Picking one of the crystals of space group P4/mmm by its density

We search 14 crystals of space group P4/mmm for a density of 8.06 g/cm³, allowing 0.20 g/cm³ either way. One candidate at a time, the density is calculated with vdW-DF-cx in SIESTA.

We already know the mean atomic mass of all candidates, as the following table shows.

```
candidate   mean atomic mass (u)
CaCdF4                      38.1
RbSr3AsSe2                  83.0
SrZr2PbO6                   57.3
SrCaSn2O6                   46.1
Al2RhRu                     64.5
SrNb2PbO6                   57.7
Sc5InN6                     35.3
Al3Ni2                      39.7
KLaSn2O6                    51.1
TaNbC2                      74.5
CaCoO2                      32.8
Cu4BN2Cl                    41.1
Mg2AgAu                     88.4
ZrWO4                       56.5
```

For crystals of space group P4/mmm, earlier results point to a simple trend: the mean atomic mass and the density tend to rise together, so a higher mean atomic mass mostly means a higher density. That trend guides our choice. Our first calculation is for TaNbC2, with a result of 11.12 g/cm³. Too high. The next candidate should have a lower mean atomic mass, so we pick SrCaSn2O6, with 46.1 u, and get 5.62 g/cm³. Joining the last two results with a straight line points to a mean atomic mass of about 58.7 u. Among the remaining crystals, SrNb2PbO6 is closest with 57.7 u. It yields 7.23 g/cm³. A straight line through the last two results puts the target at a mean atomic mass of about 63.7 u. Of the candidates left, Al2RhRu comes nearest (64.5 u), and it gives 8.01 g/cm³. So this crystal is the one we were searching for, and we can stop here.